We searched 13 crystals of space group I-4 for one with a band gap of 2.36 eV, to within 0.20 eV. Candidates were calculated one after the other with r2SCAN in VASP. Before these calculations, the structures were relaxed with a different method, PBEsol.

We list below the mean atomic mass of all candidates, which is known beforehand.

\begin{tabular}{lr}
\hline
candidate & mean atomic mass (u) \\
\hline
Ga2HgTe4 & 121.5 \\
YNbGe2O8 & 37.9 \\
Cu2HgSnTe4 & 119.6 \\
YV2InO8 & 36.1 \\
LiSnBO4 & 28.6 \\
BPS4 & 28.3 \\
ZrHfGe2O8 & 45.2 \\
Cu2HgSnSe4 & 95.3 \\
Ga2CdTe4 & 108.9 \\
BPO4 & 17.6 \\
GaInCdSe4 & 87.5 \\
Cu2HgSnS4 & 71.8 \\
Al4SbAsP2 & 45.8 \\
\hline
\end{tabular}

Among crystals of space group I-4, a higher mean atomic mass mostly goes with a smaller band gap, according to earlier results. This guides which candidate to try next.

A first calculation for Cu2HgSnTe4 gives 0.00 eV.

Too low a value calls for a lower mean atomic mass. The next candidate is GaInCdSe4, at 87.5 u, and it gives 1.61 eV.

From the last two results, a straight line suggests a mean atomic mass of about 72.5 u. The nearest candidate still available is Cu2HgSnS4, with 71.8 u, and its result is 0.00 eV.

For Cu2HgSnS4, the value moved away from the target instead of toward it. Clearly the mean atomic mass is not the only factor, but the search goes on. Since the result is too low, we moved to a lower mean atomic mass and calculated YV2InO8 (36.1 u), obtaining 2.42 eV.

This crystal satisfies the target of 2.36 eV, which ends the search.